### Screening crystals that contain strontium for a wanted band gap

Goal: among 13 crystals that contain strontium, find one whose band gap is 8.9 eV, allowing 0.2 eV either way. We run PBE0 in VASP for one candidate at a time. We relaxed the structures with PBE first and then ran the calculations on them.

For each candidate the mean atomic mass is already available:

```
candidate,structure,mean atomic mass (u)
Sr2TiPbO6,P4/mmm,53
Ba3Sr3Ge2S2,P-4m2,88
BaSrTi2O6,Amm2,42
Sr3SnO,Pm-3m,80
Sr2CaMgF8,I4/mmm,33
SrLi3InTe4,P-43m,82
BaSrTi2O6,Fm-3m,42
SrTiO3,P6_3/mmc,37
Sr2HfTiO6,Fm-3m,50
Sr3ZrTi2O9,P4/mmm,40
SrLi3GaTe4,P-43m,77
BaSrZr2O6,P4/mmm,50
SrSnO3,cubic perovskite,51
```

Among crystals that contain strontium, a higher mean atomic mass has mostly gone together with a smaller band gap in earlier results, which helps guide the choice here. First up is SrSnO3, with a band gap of 3.4 eV. That is too low, so we pick a crystal with a lower mean atomic mass next: Sr2CaMgF8, whose mean atomic mass is 33 u. It gives 9.0 eV. This crystal meets the target of 8.9 eV within the tolerance, and the search ends.